**Finding the biaxial strain in the (110) plane that gives HgAl2Se4 (I-4) a chosen strain normal to the plane**

We want to know at which biaxial strain in the (110) plane the strain normal to the plane of HgAl2Se4 (I-4) comes to 1.272 %, allowing a deviation of 0.200 %. Calculations with PBEsol in SIESTA give the answer. The runs can only be made at the following settings: -3, -1.5, +1.5 and +3 %.

A first calculation at -3 % yields 2.494 %. To correct a value that is too high, we use the fact that a crystal that is stretched in a plane usually gets thinner across it. This leads to -1.5 %, and the run gives 1.166 %. That is close enough to 1.272 %, and no further runs are needed.